At what pressure does the lattice parameter a of TiGa5Co (P4/mmm) come to 3.97 Å, within 0.01 Å? Calculations with CHGNet 0.3.0 in the chgnet package answer this. Results are available solely for 0, 3, 6 and 12 GPa.

At 3 GPa the result is 4.01 Å.

With the current value too high, the search moves to 6 GPa, because pressure usually shortens the lattice parameters. This setting gives 3.97 Å. The result matches the target of 3.97 Å within the tolerance, so the search ends after two runs.